At which biaxial strain in the (0001) plane does the density of Co2Ni3Pd (P3m1) reach 9.679 g/cm³? A deviation of 0.030 g/cm³ is allowed. The runs use PET-OMat-S in UPET. The settings at which a calculation may be performed are restricted to -4.5, -3, -1.5 and 0 %.

The first result is 9.474 g/cm³. It comes from the run at 0 %. So far the result was too low. It is known that stretching a crystal usually lowers its density. That pointed to -1.5 % as the next setting. The run gave 9.682 g/cm³. The target is 9.679 g/cm³, and this is within the tolerance. We stop here. Between the runs, the value 9.679 g/cm³ is reached at roughly -1.48 %. This comes from interpolation.